**Which share of S replaced by Se gives SrS (rock salt) the wanted density**

Goal: a density of 4.052 g/cm³ for SrS (rock salt), within 0.050 g/cm³, by choice of share of S replaced by Se. The runs are done with PBEsol in VASP. Only the settings 0, 25, 50, 75 and 100 % are available for runs.

The first run, at 100 %, gives 4.633 g/cm³. The first result, taken at an end of the range, was too high. This leaves only one direction open. Running with 50 % gives 4.200 g/cm³. The linear estimate from the last two runs is about 33 %. We use the closest setting, 25 %, and get 3.967 g/cm³. Both neighbouring settings, 25 % and 50 %, miss the tolerance, although the target of 4.052 g/cm³ lies between their results. The search therefore reports 25 % as the closest, with 3.967 g/cm³. Interpolating linearly between the two results gives an estimate of about 34 %.